Finding the pressure that gives H2C7S6 (P-1) a chosen band gap

The aim is a band gap of 2.085 eV for H2C7S6 (P-1), within 0.030 eV, and the setting to vary is the pressure. Each run is a HISS calculation in the unnamed plane-wave code. The crystal structures had been relaxed beforehand with a different method, r2SCAN+D3(BJ). Keep in mind that the only settings I am able to compute are 0, 2, 4 and 6 GPa.

The first run, at 0 GPa, gives 2.398 eV. My first run used a setting at one end of the range, and the value came out too high. That leaves settings on one side only, so I try 2 GPa next, which gives 2.097 eV. That is within the tolerance, so I stop here.